We look for the biaxial strain in the (001) plane that brings the strain normal to the plane of Si3Ge2Sn3C4 (Cm) to 0.832 %, within 0.070 %, calculating each setting with r2SCAN in VASP. We can only run the calculations at -1.6, -0.8, +0.8 and +1.6 %.

The search opens with a run at +0.8 %, which gives −0.292 %. The value so far is too low. Since a crystal that is stretched in a plane usually gets thinner across it, we move to −1.6 %, which gives 0.842 %.

The value lies within the tolerance of the target, so no further runs are needed. The runs, interpolated, would give exactly 0.832 % at about −1.579 %.